Suppose we need the lattice parameter c of AlGaIn2S6 (P-6m2) to be 15.293 Å, within 0.006 Å. Calculations with PET-OMat-S+D3(BJ) in UPET 0.3.1 tell us which pressure achieves this. Calculations are available only at the following settings: 0, 0.5, 1, 1.5 and 2 GPa.

The search opens with a run at 1 GPa, which gives 15.263 Å.
With the result too low, we can rely on a simple physical fact: pressure usually shortens the lattice parameters. The setting that this suggests next is 0 GPa, and it gives 15.325 Å.
A straight line through the last two runs reaches the target at about 0.52 GPa. The nearest available setting is 0.5 GPa, which gives 15.294 Å.
This is close enough to 15.293 Å to end the search, which took three runs in total.